The question is which of 10 films that contain gallium reaches an ionisation energy of 5.503 eV, to within 0.090 eV. Each candidate is calculated separately with PBEsol, using VASP 6.6.1.

The following table gives the mean nearest-neighbour distance of the candidates, taken from earlier calculations.

```
candidate            crystal structure                    film  mean nearest-neighbour distance (Å)
AlGaO3(100)                       C2/m                   5.8 Å                                 1.84
Ga3As2P(010)                      Imm2                  11.8 Å                                 2.38
Al2Ga3P5(11-20)                    R3m                   7.7 Å                                 2.33
Sc2Al3Ga5N10(11-20)                  –  8 Å, Sc at the surface                                 1.90
AlGaAsN(11-20)                     R3m                   7.1 Å                                 2.01
AlGaIn3As5(11-20)                  R3m                   4.2 Å                                 2.48
GaPO4(100)                         I-4                   9.9 Å                                 1.59
GaIn4As5(11-20)                    R3m                   8.5 Å                                 2.57
Al2Ga2InP5(100)                   Imm2                   7.8 Å                                 2.36
GaTlTe2(101)                    I4/mcm                  10.5 Å                                 2.76
```

For films that contain gallium, earlier results give a useful rule: when the mean nearest-neighbour distance is larger, the ionisation energy is mostly lower. The choice below follows this rule.

1. The first calculation is for Ga3As2P(010) and gives 5.000 eV.
2. The result is below the target. The next choice is a crystal with a smaller mean nearest-neighbour distance: Al2Ga3P5(11-20), at 2.33 Å. It gives 5.517 eV.

This matches the target of 5.503 eV within the tolerance, so this crystal is the one we are looking for.